### A target effective hole mass among crystals that contain bromine

To find which of 9 crystals that contain bromine has an effective hole mass of 2.09 mₑ within 0.05 mₑ, we run r2SCAN calculations in GPAW, one candidate at a time.

The minimum direct gap of every candidate is already known from earlier calculations. The table below collects these values.

| candidate | structure | minimum direct gap (eV) |
|---|---|---|
| Cs2CdPbBr6 | P4/mmm | 2.4 |
| AgBr | rock salt | 3.2 |
| Mg4CBr4 | I4/mmm | 1.5 |
| CaTlBr3 | cubic perovskite | 4.1 |
| Tl3SbBr6 | Fm-3m | 1.0 |
| K2AgSbBr6 | Fm-3m | 2.2 |
| Ag3SBr | R32 | 1.4 |
| NaBrO3 | R3m | 3.8 |
| CaBrCl | Cmmm | 5.4 |

Earlier results for crystals that contain bromine show that those with a larger minimum direct gap mostly have a larger effective hole mass, which helps guide the choice here.

First up is K2AgSbBr6, which gives 0.33 mₑ. The last result is too low, which points to a crystal with a larger minimum direct gap. For CaBrCl, with 5.4 eV, we get 2.07 mₑ. That meets the target: CaBrCl gives 2.07 mₑ, after two runs in total.